Finding the strain along [010] under uniaxial stress that gives Ge4Se3S (P2_1) a target minimum direct gap

The minimum direct gap of Ge4Se3S (P2_1) should come to 1.002 eV, within 0.005 eV. I search over the strain along [010] under uniaxial stress, with rev-vdW-DF2 in VASP 6.6.1. Runs are possible at -2.4, -1.2, 0, +1.2 and +2.4 % only.

I begin with 0 % and get 0.970 eV. Too low. One run does not show which way to go, so I try -1.2 %. It gives 0.958 eV. A linear estimate gives about +3.2 %. I take +2.4 %, the nearest setting, and get 1.002 eV. This result is within the tolerance, so no further runs are needed.

All runs described above are listed below in the order I made them.

\begin{tabular}{lr}
\hline
strain (\%) & minimum direct gap (eV) \\
\hline
0 & 0.970 \\
-1.2 & 0.958 \\
2.4 & 1.002 \\
\hline
\end{tabular}